## Finding the share of Li replaced by Na that gives LiH2ClO (Cmcm) a target formation energy

The task is to find the share of Li replaced by Na at which LiH2ClO (Cmcm) has a formation energy of -1.3509 eV/atom, to within 0.0010 eV/atom. The calculations use PBE in the unnamed plane-wave code. Our choice is restricted to 0, 25, 50, 75 and 100 %, because these are the only settings at which a run can be done.

We start at 0 % and obtain -1.3706 eV/atom. With the first run at one end of the range giving too low a value, the search can only continue toward the other end. The next step is 50 %, which yields -1.3547 eV/atom.

The last step went the right way but not far enough, so we go further, to 75 %. This gives -1.3505 eV/atom. This is close enough to -1.3509 eV/atom, so the search is complete after three runs.